# Setting the strain along [100] under uniaxial stress so that Si3GeSnC3 (Pmm2) has the required transverse strain

Find the strain along [100] under uniaxial stress that brings the transverse strain of Si3GeSnC3 (Pmm2) to -0.4 % within 0.1 %. Calculations use PBE in GPAW 26.7.0. Only -3, -1.5, +1.5 and +3 % may be used as settings for the runs.

The first run, at -1.5 %, gives 0.4 %. At present the value is too high. It is known that a crystal that is stretched in one direction usually shrinks across it, so the search moves to +3 %. This gives -0.7 %. A linear estimate from the last two runs puts the target near +1.8 %. We take the closest setting, +1.5 %, and obtain -0.4 %. That is close enough to the target, so we stop here.